## Choice of biaxial strain in the (110) plane for a set volume per atom of CdSe (zinc blende)

This entry seeks the biaxial strain in the (110) plane at which CdSe (zinc blende) has a volume per atom of 29.37 Å³. A deviation of 0.04 Å³ is accepted. The runs use AM05 in VASP. Runs are available only at the following settings: 0, +0.8, +1.6 and +2.4 %.

The search starts at 0 %. The value there is 28.60 Å³. The value so far is too low. It is known that stretching a crystal usually gives it more volume. The next setting is chosen on the side this points to. That setting is +1.6 %. It gives 29.09 Å³. The last two runs define a straight line. It meets the target at about +2.51 %. At +2.4 %, the nearest setting, the value is 29.35 Å³. This value counts as a match for the target of 29.37 Å³. The search ends here.